The volume per atom of Ni2Pd (Immm) should come to 12.553 Å³, within 0.010 Å³. The question is which biaxial strain in the (010) plane achieves this. Runs with SevenNet-l3i5 in SevenNet are used to find out. Only -2, -1, 0, +1 and +2 % can be used. Other settings are not available for runs.

A first calculation at +2 % gives 12.633 Å³. The value so far is too high. It is known that stretching a crystal usually gives it more volume. The next setting is therefore 0 %. It gives 12.534 Å³. The runs at 0 % and +2 % lie on either side of the target. The setting +1 % lies between them. There the value is 12.587 Å³. The search ends without a match. The results for 0 % and +1 % bracket 12.553 Å³. No setting lies between them. Neither is close enough. The best is 0 %, which gives 12.534 Å³. A line through both results crosses the target near +0.4 %.

All runs are collected below. The order is the order of calculation.

\begin{tabular}{lr}
\hline
strain (\%) & volume per atom (Å³) \\
\hline
2 & 12.633 \\
0 & 12.534 \\
1 & 12.587 \\
\hline
\end{tabular}